### Adjusting biaxial strain in the (001) plane to reach a chosen strain normal to the plane in Si2GeO6 (C222)

The question was at which biaxial strain in the (001) plane the strain normal to the plane of Si2GeO6 (C222) came to -1.32 %, within 0.20 %. This was answered by PBE calculations in VASP. Runs were possible only at -2, -1, +1 and +2 %.

Started at -1 %. Result: 1.23 %. Since the value was too high and a crystal that is stretched in a plane usually gets thinner across it, the setting was moved to +1 %. That run gave -1.25 %. The result lay within the tolerance, so the search stopped there.